The task is to identify which of 10 crystals of space group P-4m2 has a band gap of 1.381 eV, within 0.050 eV. The band gap is calculated with PBE+SOC in VASP, one candidate at a time. Structural relaxation was carried out beforehand with a different method, PBEsol.

For all candidates, the mean atomic mass is available in advance, as shown below.

| candidate | mean atomic mass (u) |
|---|---|
| YGaN2 | 47 |
| GaAlN2 | 31 |
| Ca2Sn3Pb3 | 132 |
| GaInN2 | 53 |
| ZnPbTe2 | 132 |
| ZnCdTe2 | 108 |
| Al2In4Sb4PN | 87 |
| SiGe2Sn | 73 |
| Zr4Hf2Ni3Pt3Ge6 | 107 |
| Ca2Si3Pb3 | 98 |

For crystals of space group P-4m2, earlier results indicate that the band gap is mostly smaller where the mean atomic mass is higher. This trend is used to choose the next candidate.

1. The search begins with GaAlN2, which gives 2.839 eV.
2. Since the result is too high, the search moves to a higher mean atomic mass. The candidate Al2In4Sb4PN, whose mean atomic mass is 87 u, gives 0.000 eV.
3. A straight line through the last two results puts the target at a mean atomic mass of about 60 u. Of the remaining candidates, GaInN2 comes closest, at 53 u, and gives 0.330 eV.
4. The value is below the target. A lower mean atomic mass is therefore sought, and YGaN2 (47 u) is calculated next, giving 0.448 eV.

No untried candidate has a mean atomic mass between 31 u and 47 u, which is the range indicated by the results so far and by the rule guiding the search. The search is therefore closed after four runs. The closest result was 0.448 eV, for YGaN2.